### Formation energy across crystals of space group Cc: finding a crystal with a set value

Problem: which of 14 crystals of space group Cc has a formation energy of -0.67 eV/atom, within 0.09 eV/atom? The formation energy is calculated for one candidate at a time with r2SCAN in VASP 6.6.1. Before starting, we collect the mean nearest-neighbour distance of each candidate from earlier calculations in a table.

| candidate | mean nearest-neighbour distance (Å) |
|---|---|
| SiGeSnTe6 | 2.62 |
| Ba2SO | 2.66 |
| Na4SnO3 | 2.17 |
| Nb3AsP2 | 2.54 |
| SiGeSnO6 | 1.72 |
| MgZnSiGeO6 | 1.74 |
| Ga2Te3 | 2.61 |
| Na4GeO3 | 2.07 |
| ZnSiAsP | 2.31 |
| Ga3AsP2 | 2.37 |
| Na4PbO3 | 2.22 |
| InCdAgSe3 | 2.60 |
| Mg2SiGeO6 | 1.74 |
| Ga2TeSeS | 2.39 |

Earlier results for crystals of space group Cc show that those with a larger mean nearest-neighbour distance mostly have a higher formation energy. This guides the choice of the next candidate.

To start, we take Na4SnO3, which gives -1.58 eV/atom. As the value falls short of the target, the next candidate should have a larger mean nearest-neighbour distance. This is Nb3AsP2, at 2.54 Å, which gives -0.99 eV/atom. To bring the value up, the next candidate has a larger mean nearest-neighbour distance: SiGeSnTe6 (2.62 Å). It returns -0.03 eV/atom. From a linear estimate, the target corresponds to a mean nearest-neighbour distance near 2.57 Å. The closest remaining crystal is InCdAgSe3, at 2.60 Å, and its result is -0.59 eV/atom. That result matches the target of -0.67 eV/atom, and the search stops after four runs.